## Which share of In replaced by Ga yields the wanted band gap in ScInN2 (R-3m)

At what share of In replaced by Ga does the band gap of ScInN2 (R-3m) reach 1.696 eV, within 0.020 eV? Calculations with PBEsol in VASP answer this. Runs are possible only at 0, 33.3, 66.7 and 100 %.

At 0 %, the result is 1.813 eV.
The value from the first run is too high. That run used an extreme setting, so every remaining setting lies on one side. We try 66.7 % next and get 1.556 eV.
A straight line through the last two runs reaches the target near 30 %. The nearest available setting is 33.3 %, which gives 1.704 eV.
This is within the tolerance. The search ends.